Matching a target change in volume per atom across bismuth-doped crystals

This page follows a search among 12 bismuth-doped crystals for a change in volume per atom of 3.847 %, within 0.200 %. Each candidate gets its own PBEsol calculation in the unnamed plane-wave code.

The table below lists the distance to the site's neighbours of each candidate from earlier calculations.

| candidate | crystal structure | defect | mean distance to neighbours (Å) |
|---|---|---|---|
| Si5Ge5Pb2 | P3m1 | Bi-doped, cell of 36 atoms | 2.62 |
| TaNb2C3 | P2/m | Bi-doped, cell of 24 atoms | 2.35 |
| GeNi2O4 | spinel | Bi-doped, cell of 28 atoms | 2.30 |
| CaRu4Sn6 | I-42m | Bi-doped, cell of 33 atoms | 2.69 |
| SrCuO2 | P4/mmm | Bi-doped, cell of 32 atoms | 2.18 |
| Ge4Sn2Te3Se3 | Cm | Bi-doped, cell of 36 atoms | 3.06 |
| Sr2RuO4 | I4/mmm | Bi-doped, cell of 35 atoms | 2.18 |
| Si2GeSn | P-6m2 | Bi-doped, cell of 32 atoms | 2.69 |
| Pb7Se2S5 | P-1 | Bi-doped, cell of 28 atoms | 2.89 |
| Mg3Zn2O5 | I4/mmm | Bi-doped, cell of 50 atoms | 2.31 |
| Ga4GeSb2Se | I-42m | Bi-doped, cell of 40 atoms | 2.69 |
| Mg2HfGeO6 | R3 | Bi-doped, cell of 40 atoms | 2.23 |

For bismuth-doped crystals, earlier results link a larger distance to the site's neighbours to a smaller change in volume per atom in most cases, and we pick candidates accordingly.

We begin with Bi-doped Mg2HfGeO6 and obtain a change in volume per atom of 1.174 %.

The result is too low. Next comes Bi-doped SrCuO2, whose distance to the site's neighbours is smaller at 2.18 Å, and it yields 3.805 %.

This crystal matches the target of 3.847 %, and the search ends.